The task is to find the biaxial strain in the (0001) plane at which ZnS (P6_3mc) has a minimum optical phonon frequency of 55.25 cm⁻¹, within 0.40 cm⁻¹. The runs use PBEsol in SIESTA 5.4.2. The calculations can be done at -1.6, -0.8, 0, +0.8 and +1.6 % and at no other setting.

Start at 0 %. Result: 50.95 cm⁻¹. Too low. A single run cannot tell which way to go. The next run is at +0.8 %: 49.45 cm⁻¹. A straight line through the last two runs reaches the target at about -2.29 %. The nearest available setting is -1.6 %. It gives 55.09 cm⁻¹. This lies within the tolerance. The search ends.